For Au (fcc), the density depends on the biaxial strain in the (001) plane. The search seeks a density of 19.271 g/cm³, within 0.010 g/cm³. The calculations use the unnamed code with PBEsol. The possible settings are -2, -1, 0, +1 and +2 %. Values between them were not calculated.

The first run is made at 0 %. The result is 19.235 g/cm³. The result so far was too low. Since stretching a crystal usually lowers its density, the next run used −2 %. It gave 19.388 g/cm³. The results at −2 % and 0 % lie on either side of the target. So −1 % is tried next. It gives 19.273 g/cm³. This is close enough to the target. The search took three runs in all.